# A search among crystals that contain zirconium for a given elastic constant C44

The goal is an elastic constant C44 of 108.3 GPa, within 4.0 GPa. We test 13 crystals that contain zirconium one by one, using PET-OMat-S in UPET 0.3.1.

Earlier calculations provide the following values of volume per atom.

| candidate | structure | volume per atom (Å³) |
|---|---|---|
| ZrHf3N4 | I4/mmm | 11.77 |
| Zr2Hf2NbVN6 | P3m1 | 11.29 |
| ZrTi2NbN4 | P4/mmm | 10.73 |
| ZrInFeAu | P4mm | 18.65 |
| ZrCuPb2 | P4/nmm | 22.11 |
| ZrTaCoSi2 | I-4m2 | 15.80 |
| ZrNiRuSi2 | I-4m2 | 14.71 |
| Zr2HfVO8 | I-42m | 11.25 |
| ZrZn3 | Cu3Au type | 16.87 |
| Zr4Ir7Ge6 | Im-3m | 16.43 |
| ZrCu2Si2 | I4/mmm | 14.47 |
| SrZrPd2Bi2 | R3m | 26.31 |
| Zr2Hf2CN3 | P-6m2 | 12.72 |

Among crystals that contain zirconium, those with a larger volume per atom mostly have a lower elastic constant C44, according to earlier results. The search uses this trend.

1. We start with Zr2HfVO8. It gives 15.1 GPa.
2. Since the value is too low, we try ZrTi2NbN4. Its volume per atom of 10.73 Å³ is smaller. The result is 108.1 GPa.

The result is close enough to 108.3 GPa, so this is the crystal looked for.